The density of states near the Fermi level of crystals that contain iridium: a screening for a specified value

Among 10 crystals that contain iridium, a crystal with a density of states near the Fermi level of 0.488 states/eV per atom, within 0.020 states/eV per atom, is sought. Candidates are calculated one after another with optB88-vdW, using CP2K. The geometries were not optimized with the present method. They had been relaxed with r2SCAN in advance.

For all candidates, the mean atomic mass is available beforehand, as listed below.

| candidate | mean atomic mass (u) |
|---|---|
| LaIrP (I4_1md) | 120.7 |
| IrMo (P-3m1) | 144.1 |
| IrRu (P-3m1) | 146.6 |
| Al2RhIr (P4/mmm) | 87.3 |
| In2Ir (P4/mmm) | 140.6 |
| TiPtIr2Si4 (Pm) | 92.5 |
| LaIrGe3 (I4mm) | 109.8 |
| Al3Ir (P6_3/mmc) | 68.3 |
| MgIr2Si (Heusler) | 109.2 |
| In2Ir (antifluorite) | 140.6 |

Earlier results show a trend for crystals that contain iridium: those with a higher mean atomic mass mostly have a higher density of states near the Fermi level. Candidates are chosen with this in mind.

The first calculation concerns IrMo. Its density of states near the Fermi level comes out at 0.946 states/eV per atom.

The result lies above the target. Moving to a lower mean atomic mass, the next candidate is TiPtIr2Si4 (92.5 u), which gives 0.475 states/eV per atom.

The result matches the target of 0.488 states/eV per atom within the tolerance, so this crystal is the one sought, found after two runs.